Identifying which of the crystals that contain gallium meets a set minimum direct gap

This search looked for a crystal among 11 crystals that contain gallium whose minimum direct gap was 3.1 eV to within 0.1 eV. Each candidate was calculated separately with PW91 in GPAW 26.7.0. All structures used here had been relaxed beforehand with PBE. The candidates and their known mean atomic mass were as follows.

```
candidate	structure	mean atomic mass (u)
VGaSb4O10	Cm	47.98
Li2AlGaO4	C2/m	21.82
Al2GaInO6	R3	33.45
Sc2GaN3	P-3m1	33.61
Al3Ga2As2P3	Imm2	46.32
Ga4AsP3	Cm	55.84
GaAgO2	P6_3/mmc	52.40
Ga2S3	R-3	47.13
YGa4InN6	Cm	47.22
Sc3GaO6	R3	30.06
YAlGa2N4	Cm	38.92
```

Among crystals that contain gallium, a higher mean atomic mass had mostly gone with a smaller minimum direct gap in earlier results, and the choice was guided by this.

1. The search began with Sc2GaN3, whose minimum direct gap came out as 2.0 eV.
2. Since the last result fell short of the target, Sc3GaO6 was tried next, as its mean atomic mass of 30.06 u was lower. It gave 4.3 eV.
3. The last two results, joined by a straight line, suggested a mean atomic mass of about 31.91 u. The next run was therefore for Al2GaInO6, at 33.45 u, and gave 3.1 eV.

This crystal was within the tolerance of the target, and the search ended after three runs.